Determination of the biaxial strain in the (0001) plane at which TaW2N3 (P-62c) reaches a specified density

The aim is to determine the biaxial strain in the (0001) plane for which TaW2N3 (P-62c) attains a density of 15.865 g/cm³, within a tolerance of 0.040 g/cm³. The calculations are carried out in MACE with MACE-MPA-0. Calculations are available only at the following settings: -1.2, 0, +1.2 and +2.4 %.

At 0 %, the initial calculation yields 16.108 g/cm³.

So far the result is too high. It is known that stretching a crystal usually lowers its density. The search therefore moves to +1.2 %, which yields 15.864 g/cm³. The result is within the tolerance, so no further run is needed. In total, two runs were made.